### The share of O replaced by S at which Al2CO (R3m) reaches a target lattice parameter c

The aim here is to find the share of O replaced by S that gives Al2CO (R3m) a lattice parameter c of 15.11 Å within 0.10 Å. All calculations were done with PBEsol in VASP. Only 0, 50, 75 and 100 % can be used as settings.

At 50 %, the first calculation yields 17.93 Å.

The first result exceeds the target. To find out which way to go, I made a second run at 75 % and obtained 18.01 Å.

That moved the result away from the target, so the next run was on the other side, at 0 %. It yields 15.11 Å.

The value is within the tolerance, so the search was complete after three runs.